Search over pressure for the minimum direct gap of Li2Te (antifluorite)

Li2Te (antifluorite): the pressure that gives a minimum direct gap of 3.20 eV within 0.01 eV is sought. Each run uses RPBE in ABINIT. The grid of settings is fixed at 0, 0.5, 1 and 2 GPa, so every run has to use one of these.

At 0 GPa the result is 3.12 eV. Too low on the first run, which already used an extreme setting. The search can only continue on the opposite side. 0.5 GPa gives 3.20 eV. 3.20 eV at 0.5 GPa is within tolerance. Search closed after two runs.